## Finding the share of As replaced by N that gives GaAs (zinc blende) a prescribed density

Calculations with PET-MAD-S 1.6 in UPET are used to determine the share of As replaced by N at which the density of GaAs (zinc blende) equals 5.51 g/cm³, within 0.04 g/cm³. Only a limited set of settings is available for the calculations, namely 0, 25, 50, 75 and 100 %.

A starting value of 5.93 g/cm³ is obtained at 75 %. This is too high, and from a single run the direction of the next step cannot be known. A second run is therefore made at 25 %, giving 5.53 g/cm³. The target of 5.51 g/cm³ is thus met within the tolerance, and the search is complete after two runs.